Which of 12 crystals with the half-Heusler structure has an elastic constant C11 of 321.3 GPa, within 9.0 GPa? The elastic constant C11 is calculated for one candidate at a time with SevenNet-l3i5 in SevenNet. The table lists the volume per atom of every candidate, taken from earlier calculations.

| candidate | volume per atom (Å³) |
|---|---|
| AlCoCu | 14.19 |
| HfCoSi | 16.20 |
| SrMgGe | 29.45 |
| VNiSi | 13.67 |
| CuPtSb | 19.04 |
| ThPtSn | 26.46 |
| BaMgGe | 33.08 |
| RuMoSi | 16.08 |
| VNiAs | 14.98 |
| PtIrSi | 15.43 |
| AlGaCu | 16.25 |
| MnPtSi | 16.98 |

Earlier results for crystals with the half-Heusler structure show that those with a larger volume per atom mostly have a lower elastic constant C11. This guides the choice.

1. For VNiAs, the first candidate, the elastic constant C11 comes out as 161.8 GPa.
2. Since the value is below the target, a candidate with a smaller volume per atom follows: VNiSi, at 13.67 Å³. Result: 318.3 GPa.

The target value 321.3 GPa is met by this crystal, and the search stops.